At which share of Nb replaced by V does the density of TaNb3O8 (C2/m) reach 6.0 g/cm³, within 0.1 g/cm³? This is answered by calculations with PBE in VASP 6.6.1. Only the settings 0, 33.3, 66.7 and 100 % can be computed.

The search starts at 66.7 %. The result there is 6.2 g/cm³. The value is above the target. Since a single point gives no direction, a second run follows at 33.3 %. It gives 6.4 g/cm³. The result moved in the wrong direction. A run at 100 %, on the other side, gives 6.0 g/cm³. The result lies within the tolerance of the target value, and the search stops after three runs.

The table below lists all runs described above, in the order in which they were made.

| share replaced (%) | density (g/cm³) |
|---|---|
| 66.7 | 6.2 |
| 33.3 | 6.4 |
| 100 | 6.0 |